We want to know at what pressure the band gap of Li2La2Ti3O10 (I4/mmm) comes to 1.94 eV, give or take 0.01 eV. To find out, we run PBEsol in VASP 6.6.1. The available settings are 0, 4, 8 and 12 GPa. Nothing in between can be computed.

Our starting point is 0 GPa, with a result of 2.09 eV. The first run used the setting at one end of the range, and its result was already too high. That leaves only the settings on one side, so the next run uses 8 GPa, which gives 1.94 eV. This is within the tolerance of the target, so the search stops here.